Searching crystals of space group R3m for a target minimum direct gap

Using PBEsol+U in Quantum ESPRESSO, we calculate the minimum direct gap of 10 crystals of space group R3m one at a time until one lies within 0.08 eV of 3.17 eV. Structure relaxation was done separately, with PBEsol, before these runs.

The mean atomic mass of every candidate is already known and is listed below.

| candidate | mean atomic mass (u) |
|---|---|
| ZnAlInO4 | 38.74 |
| ScZnInO4 | 41.31 |
| AlInCdO4 | 45.46 |
| PbTiO3 | 60.61 |
| ZnS | 48.72 |
| CaTiO3 | 27.19 |
| Zn2Ga2CdO6 | 43.51 |
| MgAlInO4 | 32.87 |
| MgTiO3 | 24.03 |
| CuTeCN | 54.29 |

Within crystals of space group R3m, earlier results show that the minimum direct gap is mostly smaller when the mean atomic mass is higher. Candidates are chosen with this in mind.

Starting with PbTiO3, we get 2.43 eV.

The result falls short of the target. We pick a crystal with a lower mean atomic mass, ZnS at 48.72 u, and obtain 2.22 eV.

The result for ZnS moved away from the target, against the rule of thumb. The mean atomic mass is therefore not all that counts, and the search goes on. Since the value is below the target, the next choice is MgAlInO4, whose mean atomic mass is lower at 32.87 u. The result is 2.80 eV.

We need a higher value and therefore a lower mean atomic mass. The next candidate, CaTiO3 (27.19 u), yields 3.21 eV.

The search ends with this crystal, which meets the target after four runs.